# Searching crystals that contain aluminium for a target effective hole mass

This search goes through 16 crystals that contain aluminium looking for an effective hole mass of 1.06 mₑ, within 0.04 mₑ. We run PBE in CP2K on one candidate at a time.

From previous calculations we know the minimum direct gap for every candidate. Here they are:

<table>
<tr><th>candidate</th><th>structure</th><th>minimum direct gap (eV)</th></tr>
<tr><td>Al2InN3</td><td>Cmc2_1</td><td>2.221</td></tr>
<tr><td>Al2SeS</td><td>Pmn2_1</td><td>1.808</td></tr>
<tr><td>YAlO3</td><td>Imma</td><td>4.395</td></tr>
<tr><td>AlB6Sb7</td><td>R3</td><td>1.710</td></tr>
<tr><td>Al3In2P5</td><td>R3m</td><td>1.649</td></tr>
<tr><td>AlInBN3</td><td>P3m1</td><td>0.844</td></tr>
<tr><td>LuScAl2O6</td><td>P2_1/c</td><td>2.982</td></tr>
<tr><td>ScAl2Ga3P6</td><td>P3m1</td><td>1.524</td></tr>
<tr><td>LuAl2BiO6</td><td>R3</td><td>2.843</td></tr>
<tr><td>Al4AsP3</td><td>P-4m2</td><td>1.580</td></tr>
<tr><td>AlGa2AsP2</td><td>I-4m2</td><td>1.216</td></tr>
<tr><td>CaLaTiAlO6</td><td>F-43m</td><td>2.753</td></tr>
<tr><td>AlGaInP3</td><td>Imm2</td><td>1.342</td></tr>
<tr><td>LuScAl2O6</td><td>Pmma</td><td>3.693</td></tr>
<tr><td>Al4AsP3</td><td>P-43m</td><td>1.399</td></tr>
<tr><td>Y2ScAlN4</td><td>R-3m</td><td>1.300</td></tr>
</table>

Earlier results for crystals that contain aluminium show that those with a larger minimum direct gap mostly have a larger effective hole mass. We use this to guide the choice.

Our first calculation, for Al4AsP3 (P-4m2), gives 0.33 mₑ. That is too low, so we moved to a crystal with a larger minimum direct gap: LuScAl2O6 (P2_1/c), at 2.982 eV. It gives 1.27 mₑ. A linear estimate from the last two results points to a minimum direct gap near 2.669 eV. The nearest remaining candidate is CaLaTiAlO6 (2.753 eV), which gives 1.03 mₑ. This is the one we were looking for, found after three runs.